To find the strain along [100] under uniaxial stress giving Cd2Ge2AsP3 (C2) a volume per atom of 22.768 Å³ (tolerance 0.020 Å³), a series of SG4 calculations was carried out in VASP 6.6.1. Calculations are available only at -2, -1, 0, +1 and +2 %.

The first run, at +2 %, gives 22.856 Å³. At this stage the result is too high. It is known that stretching a crystal usually gives it more volume, so the search moved to 0 %, which gave 22.688 Å³.

The last two runs, joined by a straight line, reach the target at approximately +1.0 %. The next run is therefore at +1 %, which gives 22.771 Å³. This meets the target within the tolerance, so the search is complete after three runs.

For reference, the runs are summarised here in the sequence in which they were made.

```
strain (%)  volume per atom (Å³)
2                         22.856
0                         22.688
1                         22.771
```